### Finding the biaxial strain in the (0001) plane that gives CuI (P3m1) a set in-plane stress

The in-plane stress of CuI (P3m1) depends on the biaxial strain in the (0001) plane. We look for the setting that gives 0.617 GPa, within 0.200 GPa. Each run uses r2SCAN+D3(BJ) in VASP 6.6.1. The runs exist for -2, -1, +1 and +2 %, and for no other settings.

We start at −1 %. The result is −0.928 GPa.

Our current result is too low. Because more stretching needs more tensile stress, we choose +1 % next. That run gives 0.755 GPa.

This meets the target of 0.617 GPa. The search ends.